This search looked for a crystal among 8 crystals of space group F-43m whose density was 7.99 g/cm³ to within 0.20 g/cm³. Each candidate was calculated separately with PBEsol in VASP.

Values of mean atomic mass, available in advance for all candidates, are listed here.

```
candidate  mean atomic mass (u)
ScHfNi4                   76.37
ZnAl5O8                   23.45
Fe3S4                     42.25
KLaTiNbO6                 41.48
ScAlCdAg                  73.05
ZnCuRh4O8                 47.75
Be5Co                     17.33
LiMgPdSn                  64.09
```

Among crystals of space group F-43m, a higher mean atomic mass had mostly gone with a higher density in earlier results, and the choice was guided by this.

The first calculation, for KLaTiNbO6, gave 5.60 g/cm³. Being too low, the value called for a crystal with a higher mean atomic mass. ScAlCdAg, at 73.05 u, was chosen and gave 6.62 g/cm³. Since the last result fell short of the target, ScHfNi4 was tried next, as its mean atomic mass of 76.37 u was higher. It gave 9.62 g/cm³. Outcome of the search: no match. Following the results and the rule used to choose candidates, the mean atomic mass of the wanted crystal was expected to lie between 73.05 u and 76.37 u. No untried candidate was in that window. The closest value, 6.62 g/cm³, came from ScAlCdAg.